# Locating the biaxial strain in the (010) plane at which WSnO5 (Pm) reaches a set band gap

For WSnO5 (Pm), we look for the biaxial strain in the (010) plane at which the band gap equals 0.84 eV to within 0.04 eV. Each run uses r2SCAN in VASP. The setting can take the values 0, +0.75, +1.5 and +2.25 %, and runs at intermediate settings are not possible.

At 0 %, the first result is 0.72 eV. Run one was made at the edge of the available settings. Its value was too low, which leaves settings on one side only. Setting +1.5 % comes next and gives 1.21 eV. Since the target falls between the values at 0 % and +1.5 %, the next run is at +0.75 %. The result is 0.94 eV. No setting meets the tolerance. The target of 0.84 eV lies between the results for 0 % and +0.75 %, which are neighbouring settings, but neither is close enough. The nearer one is +0.75 %, with 0.94 eV. A straight line between the two results reaches the target at about +0.41 %.

The table below lists all runs described above, in the order in which they were made.

| strain (%) | band gap (eV) |
|---|---|
| 0 | 0.72 |
| 1.5 | 1.21 |
| 0.75 | 0.94 |